For Mn3MoO8 (P2/m), which biaxial strain in the (001) plane gives an in-plane stress of -6.1 GPa, within 0.6 GPa? We answer this with calculations in Quantum ESPRESSO, using PBE. Only the settings -2, -1, +1 and +2 % are available for calculation.

Starting at +2 %, we obtain 5.6 GPa. So far the result is too high. Given that more stretching needs more tensile stress, the setting on the side indicated is -1 %, and it yields -3.0 GPa.

A linear estimate from the last two runs puts the target at roughly -2.1 %. We therefore run at -2 %, the closest available setting, and obtain -5.7 GPa. The result falls within the tolerance, so no further runs are needed. In all, three runs were made.